## Which biaxial strain in the (001) plane gives ScTaAl2 (Pmn2_1) the strain normal to the plane I want

This page records a search for the biaxial strain in the (001) plane that brings the strain normal to the plane of ScTaAl2 (Pmn2_1) to −0.989 % (tolerance 0.200 %), using PBEsol in VASP. The only settings available for runs are -2, -1, +1 and +2 %.

Starting at −1 %, I get 0.936 %. The result so far is too high. Since a crystal that is stretched in a plane usually gets thinner across it, I moved to +2 %, which gives −2.125 %. The linear estimate from the last two points is about +0.9 %. I ran the closest available setting, +1 %, and got −0.986 %. That is within the tolerance, so the search ends here.